I looked for the strain along [001] under uniaxial stress at which CdCuAg (Imma) has a transverse strain of 0.319 %, allowing 0.060 % either way, using PBEsol in SIESTA. Only the settings -1.5, -0.75, +0.75 and +1.5 % can be run, and no values in between.

I began at −1.5 %, which gave 0.624 %. It is known that a crystal that is stretched in one direction usually shrinks across it. As the value was too high, the next run used +0.75 %, and the result was −0.303 %. A linear estimate from the last two runs places the target at about −0.76 %. I ran the nearest available setting, −0.75 %, and obtained 0.308 %. As this is within the tolerance, no further runs were needed. The search took three runs in total.